**Search over strain along [001] under uniaxial stress for a chosen minimum direct gap of BaTiO3 (C222_1)**

I want to know at which strain along [001] under uniaxial stress the minimum direct gap of BaTiO3 (C222_1) reaches 4.431 eV, within 0.005 eV. I answer this with PBEsol0 calculations in VASP 6.6.1. I used structures relaxed with PBE as input for these calculations. The available runs cover 0, +0.5, +1 and +1.5 % and nothing in between.

Starting at 0 %, I obtain 4.338 eV.

My first run used a setting at one end of the available range, and the value came out too low. That left only the settings on one side. I ran +1 % next, and it gave 4.401 eV.

A linear estimate gives about +1.48 %. The nearest available setting is +1.5 %, and there the value is 4.432 eV.

This lies close enough to the target of 4.431 eV, and I stopped after three runs.